The aim is a band gap of 2.55 eV for Si2GeSnO8 (Immm), within 0.03 eV, and the setting to vary is the pressure. Each run is a PBEsol calculation in SIESTA. The runs I have available cover 0, 3, 6, 9 and 12 GPa and nothing in between.

At 6 GPa I obtain 2.27 eV.

That is too low, and a single run does not tell me which way to go, so I try 9 GPa next. This gives 2.41 eV.

If the value changed linearly, the target would be reached at about 12.0 GPa. The closest available setting is 12 GPa. It gives 2.55 eV.

That meets the target 2.55 eV within the tolerance, and I stop.